This search looks for the biaxial strain in the (0001) plane at which Y (hcp) reaches a volume per atom of 32.38 Å³, within 0.08 Å³. I ran the calculations with MEAM in LAMMPS. My runs are restricted to a fixed set of settings, namely -2, -1, 0, +1 and +2 %.

I started at +2 % and obtained 34.00 Å³. The last value was too high. Because stretching a crystal usually gives it more volume, I chose +1 % for the next run, and it gave 33.59 Å³. A straight line through the last two runs reaches the target at about -2.0 %. The nearest available setting is -2 %, which gave 32.33 Å³. The result lies within the tolerance of the target, so no further runs are needed.

I summarize the runs in the table that follows, keeping the order in which they were run.

```
strain (%)  volume per atom (Å³)
2                          34.00
1                          33.59
-2                         32.33
```